The share of Te replaced by Se at which the lattice parameter c of MgTe (wurtzite) comes to 6.7886 Å, within 0.0300 Å, is sought. Calculations were performed with PBEsol in GPAW. No settings other than 0, 16.7, 66.7, 83.3 and 100 % were considered in the calculations.

The search is started at 0 %, where 7.4084 Å is obtained. The extreme setting used first gave too high a value. Consequently, only the settings on one side were left to be tried, and the run with 66.7 % followed, yielding 6.9766 Å.

A linear estimate through the last two results gives about 96 %. The closest available setting, 100 %, is used next and yields 6.7816 Å. This value lies within the tolerance, so the search was concluded after three runs.